# Search over strain along [001] under uniaxial stress for a wanted c-axis Drude plasma energy of In2Au (antifluorite)

Calculations with PBEsol in GPAW 26.7.0 determine the strain along [001] under uniaxial stress that brings the c-axis Drude plasma energy of In2Au (antifluorite) to 7.518 eV within 0.007 eV. Only the settings -1, -0.5, +0.5 and +1 % are available for runs.

Run 1 at -1 %: 7.442 eV. Since the first run, at an extreme setting, fell short, the remaining candidates all lie on one side. -0.5 % gives 7.462 eV.

A straight line through the last two runs reaches the target at about +0.90 %. The nearest available setting, +1 %, gives 7.538 eV. A straight line through the last two results points to about +0.61 %. The nearest setting, +0.5 %, gives 7.505 eV. Search ended without a match. Results for the adjacent settings +0.5 % and +1 % enclose 7.518 eV but are outside tolerance. +0.5 % comes closest with 7.505 eV, and a straight line between the two crosses the target near +0.70 %.